**Volume per atom of ZrHfO4 (Pc) as a function of strain along [010] under uniaxial stress**

The question is which strain along [010] under uniaxial stress brings the volume per atom of ZrHfO4 (Pc) to 11.215 Å³, within 0.007 Å³. It is answered with PBEsol in SIESTA 5.4.2. The data set covers 0, +0.8, +1.6 and +2.4 % and no other settings.

The first run, at 0 %, gives 11.133 Å³.

The current value is too low. The next setting is +1.6 %, because stretching a crystal usually gives it more volume. The result is 11.218 Å³. This is within the tolerance. The search ends here.